Finding the thickness of a hydrogen-capped film with (110) faces at which SiGe (zinc blende) reaches a wanted band gap

For SiGe (zinc blende), we ask which thickness of a hydrogen-capped film with (110) faces gives a band gap of 2.134 eV, with a tolerance of 0.070 eV, and answer it with PBEsol runs in VASP. Runs can be performed at 3.9, 7.8, 11.8 and 15.7 Å, but not at any intermediate setting.

Our first run is at 15.7 Å and gives 0.781 eV. Our first choice was an extreme setting, and its result was too low. All remaining candidates therefore lie on one side, and 11.8 Å comes next, with a result of 0.892 eV. The last step went the right way but not far enough, so we go on to 7.8 Å, which gives 1.152 eV. The trend is right but the step was too short, so we run at 3.9 Å and get 2.089 eV. This is within the tolerance, so the search ends here after four runs.